**Finding the right share of Sr replaced by Ba for the lattice parameter a of SrS (rock salt)**

In this part we want to find the share of Sr replaced by Ba at which the lattice parameter a of SrS (rock salt) reaches 6.363 Å, within 0.020 Å. To answer this we ran calculations with PBE in VASP. The runs were limited to 0, 25, 75 and 100 %, so no other settings were available to us.

The first run, at 100 %, gives 6.456 Å. The value from the first run, at the extreme setting, was too high. With only one direction left to go, we moved on to 25 %. This run gave 6.177 Å.

Following a straight line through the two latest points, the target should be at roughly 75 %. At 75 %, the closest setting available, we get 6.372 Å. This is close enough to 6.363 Å, and we are done after three runs.